## Searching crystals of space group P-3m1 that contain arsenic for a target band gap

Which of 9 crystals of space group P-3m1 that contain arsenic has a band gap of 0.238 eV, within 0.050 eV? We calculate the band gap for one candidate at a time, with LDA in FLEUR. We take the structures as relaxed with PBEsol.

The table gives the known mean atomic mass of each candidate.

| candidate | mean atomic mass (u) |
|---|---|
| SrMg2As2 | 57.2 |
| AlIn2As3 | 80.2 |
| CaCd2As2 | 82.9 |
| CaZn2As2 | 64.1 |
| Bi2AsTe3 | 145.9 |
| CaBe2As2 | 41.6 |
| As3Se2S | 69.1 |
| CaMg2As2 | 47.7 |
| SrZn2As2 | 73.6 |

We draw on earlier results for crystals of space group P-3m1 that contain arsenic. In these, a higher mean atomic mass mostly means a smaller band gap. That steers the choice.

We start with CaBe2As2. The result is 0.590 eV.

Above the target. Next comes CaZn2As2, with a higher mean atomic mass of 64.1 u. It gives 0.348 eV.

A straight line through the two latest results points to a mean atomic mass near 74.3 u. The remaining candidate closest to this is SrZn2As2 (73.6 u). The calculation yields 0.211 eV.

This crystal fits the target of 0.238 eV. We end the search here.